### Finding the biaxial strain in the (100) plane that gives In6Sb3As2P (Cm) a chosen mean nearest-neighbour distance

Calculations with PBE, run in GPAW, can tell us at which biaxial strain in the (100) plane the mean nearest-neighbour distance of In6Sb3As2P (Cm) comes to 2.7944 Å, within a tolerance of 0.0004 Å. The calculations can only be carried out at a fixed set of settings, namely -1, -0.5, 0, +0.5 and +1 %.

We begin at 0 %, which gives 2.7975 Å. It is known that stretching a crystal usually moves its atoms apart. Because the result obtained so far is too high, the next run uses -1 %, and it yields 2.7946 Å. With this, the target of 2.7944 Å is met within the tolerance, and no further runs are needed.